# Finding the share of O replaced by N that gives SnSiO4 (Cmmm) a target lattice parameter c

You vary the share of O replaced by N for SnSiO4 (Cmmm) until its lattice parameter c comes to 2.997 Å within 0.002 Å. The calculations run in VASP 6.6.1 with PBEsol. Only the settings 0, 6.25, 12.5 and 25 % are available for runs.

Run one uses 12.5 % and returns 2.974 Å.

This lies too low. To learn which way the value moves, a second run at 6.25 % follows, giving 2.965 Å.

Drawing a straight line through the last two results puts the target near 28.5 %. The run at 25 %, the nearest setting, gives 2.997 Å.

The value is within the tolerance, and the search ends after three runs.